Selecting among crystals of space group P6/mmm by volume per atom

The search asks which of 15 crystals of space group P6/mmm has a volume per atom of 25.4 Å³, within 1.0 Å³. The volume per atom is calculated with PBE in the unnamed code, one candidate at a time. The table below gives the mean atomic mass of each candidate, which was already known before the search began.

```
candidate	mean atomic mass (u)
NbAg3	104
ScSbTe3	110
Cs	133
Tl2Sn2H5	72
NaC3	15
Be3Te2Se	60
SnTe	123
HfB	95
TlCl5	64
SiC4	15
Mg2Si3N	24
GaSb2Te2	114
Mg2BeS3	26
ZnAlC2N2	24
W2B5	60
```

The choice of candidates followed a trend seen in earlier results for crystals of space group P6/mmm, where a higher mean atomic mass mostly comes with a larger volume per atom.

The search begins with SiC4, and the calculation gives 11.2 Å³. That result is too low, so the next candidate is a crystal with a higher mean atomic mass: Mg2BeS3, whose mean atomic mass is 26 u. It gives 29.7 Å³. Since the value lies above the target, the search moves to a lower mean atomic mass and takes Mg2Si3N (24 u), which yields 25.1 Å³. That result matches the target of 25.4 Å³, so this crystal is the one that was sought.